We want the shear strain between [110] and [001] at which NiPt3 (Cu3Au type) has a mean nearest-neighbour distance of 2.65 Å, give or take 0.01 Å. To find it we run r2SCAN+rVV10 calculations with VASP. What we have to work with is a fixed set of settings, namely 0, +2.25, +4.5 and +6.75 %.

We start at 0 %, which gives 2.72 Å. The first run lay at the limit of the available settings, and its value is too high. Of the settings left, +4.5 % is taken next. The result is 2.68 Å. Following a straight line through the last two results lands us near +7.9 %. Running at the closest setting, +6.75 %, we get 2.65 Å. So we have hit the target of 2.65 Å within the tolerance, and it took three runs in total.

Putting it all in one place, the table shows the runs from above in the same order as they were carried out.

| strain (%) | mean nearest-neighbour distance (Å) |
|---|---|
| 0 | 2.72 |
| 4.5 | 2.68 |
| 6.75 | 2.65 |